For SrZn2SbAs (P3m1), the volume per atom should be 24.07 Å³, within 0.05 Å³. Which share of As replaced by P gives this? PET-OMAD-S calculations in UPET 0.3.1 are used to find out. Runs are possible only at 0, 33.3, 66.7 and 100 %.

The calculation at 100 % comes first. It gives 23.01 Å³. The first run sat at an end of the range. Its value was too low. So only the settings on one side are left. We try 33.3 % next and get 23.71 Å³. Right direction, not far enough. We continue to 0 % and get 24.06 Å³. This is within the tolerance. The search ends.

The table gives every run from above, in the order of calculation.

| share replaced (%) | volume per atom (Å³) |
|---|---|
| 100 | 23.01 |
| 33.3 | 23.71 |
| 0 | 24.06 |